**Finding the strain along [001] under uniaxial stress that gives In4AsP3 (Amm2) a set volume per atom**

The volume per atom of In4AsP3 (Amm2) depends on the strain along [001] under uniaxial stress. We look for the setting that gives 26.952 Å³, within 0.010 Å³. Each run uses GFN1-xTB in tblite. We can run the calculation only at -2, -1, 0, +1 and +2 %.

We start at +1 %. The result is 26.973 Å³. Our current result is too high. Because stretching a crystal usually gives it more volume, we choose −1 % next. That run gives 26.858 Å³. Between −1 % and +1 % the value crosses the target. At 0 %, inside this range, we find 26.916 Å³. No setting meets the target of 26.952 Å³. The settings 0 % and +1 % are neighbours, and the target lies between their results. Neither result falls within the tolerance. The closest is +1 %, with 26.973 Å³. A straight line between the two results reaches 26.952 Å³ at about +0.6 %.